# Screening crystals that contain aluminium for a target shear modulus

The question is which of 11 crystals that contain aluminium has a shear modulus of 19.6 GPa, within 3.0 GPa. The shear modulus is calculated with MACE-MPA-0+D3(BJ) in MACE, one candidate after the other.

The following table gives the known formation energy of the candidates. All values are from earlier calculations.

\begin{tabular}{lrr}
\hline
candidate & structure & formation energy (eV/atom) \\
\hline
AlGa2Sb3 & P3m1 & -0.10 \\
Y2AlGa2InN6 & P1 & -1.00 \\
AlGaIn2Te4 & P3m1 & -0.29 \\
Al5InAs3P3 & P1 & -0.44 \\
Al4As3P & P-43m & -0.46 \\
LiAlCd2Te4 & I-42m & -0.51 \\
AlInSeS & Pm & -0.64 \\
YAl3O6 & R-3 & -3.33 \\
GdAlGa2O6 & Cm & -2.69 \\
AlGaIn2O6 & P-6m2 & -2.23 \\
Al4GeO8 & C2/m & -2.92 \\
\hline
\end{tabular}

For crystals that contain aluminium, earlier results link the two properties. Those with a higher formation energy mostly have a lower shear modulus. The next candidate is chosen on this basis. The search begins with LiAlCd2Te4, which gives 11.7 GPa. This is too low. So a crystal with a lower formation energy is next: AlInSeS, with −0.64 eV/atom. It gives 18.2 GPa. The search is complete. This is the crystal it was looking for.